Search over share of K replaced by Rb for a chosen lattice parameter a of KI (rock salt)

At which share of K replaced by Rb does the lattice parameter a of KI (rock salt) reach 7.10 Å, within 0.01 Å? I answer this with PBEsol calculations in VASP 6.6.1. The workflow only runs at a fixed set of settings, so I can choose among 0, 25, 75 and 100 % and no other values.

The first run, at 0 %, gives 7.02 Å.

Because the first run, at the end of the range, gave a value that was too low, I could only move in one direction. I chose 25 % and obtained 7.10 Å. That is within the tolerance, so the search stops here.